Selecting from crystals that contain oxygen by volume per atom

Among 11 crystals that contain oxygen, which has a volume per atom of 12.86 Å³, within 0.10 Å³? We calculate the volume per atom for one candidate after another with PBEsol in SIESTA 5.4.2.

Known values of the mean atomic mass for the candidates are as follows.

```json
[
  {"candidate": "Ti2SO3", "structure": "Amm2", "mean atomic mass (u)": 29.30},
  {"candidate": "BaNbSbO6", "structure": "P312", "mean atomic mass (u)": 49.78},
  {"candidate": "In4SiO8", "structure": "C2/m", "mean atomic mass (u)": 47.34},
  {"candidate": "Sr2TaBiO6", "structure": "P4/mmm", "mean atomic mass (u)": 66.12},
  {"candidate": "RbCaHfNbO6", "structure": "F-43m", "mean atomic mass (u)": 49.29},
  {"candidate": "TiRuBi2O6", "structure": "R-3m", "mean atomic mass (u)": 66.29},
  {"candidate": "K2TaNbO6", "structure": "Fm-3m", "mean atomic mass (u)": 44.80},
  {"candidate": "BaPbO3", "structure": "cubic perovskite", "mean atomic mass (u)": 78.51},
  {"candidate": "YAl3O6", "structure": "R3", "mean atomic mass (u)": 26.58},
  {"candidate": "NbV3O10", "structure": "Pm", "mean atomic mass (u)": 28.98},
  {"candidate": "Ba2ZrTiO6", "structure": "Pmm2", "mean atomic mass (u)": 50.97}
]
```

Among crystals that contain oxygen, a higher mean atomic mass mostly goes with a larger volume per atom, according to earlier results. The search uses this rule. The first run concerns BaPbO3 and gives 16.13 Å³. This result is too high. A crystal with a lower mean atomic mass is tried next. That is RbCaHfNbO6, with a mean atomic mass of 49.29 u. It gives 13.27 Å³. A straight line through the last two results puts the target at a mean atomic mass of about 45.10 u. Of the remaining candidates, K2TaNbO6 comes nearest (44.80 u). It gives 12.67 Å³. From the last two results, a linear estimate gives a mean atomic mass of roughly 46.22 u. Among the candidates left, In4SiO8 is nearest with 47.34 u. The result is 12.92 Å³. Since this agrees with the target 12.86 Å³, the crystal sought has been found.